### Finding the biaxial strain in the (0001) plane at which Zr3Ge3N8 (R3) reaches a target band gap

We want a band gap of 1.087 eV for Zr3Ge3N8 (R3), within 0.009 eV. The setting to change is the biaxial strain in the (0001) plane. All runs are PBE calculations in VASP 6.6.1. The available settings are 0, +0.8, +1.6 and +2.4 %. Runs at any other setting are not possible.

The first setting is +1.6 %. It gives 1.025 eV.

Too low. With only one point, the direction is unclear. A run at +0.8 % gives 1.086 eV.

That is within the tolerance, so the search stops here.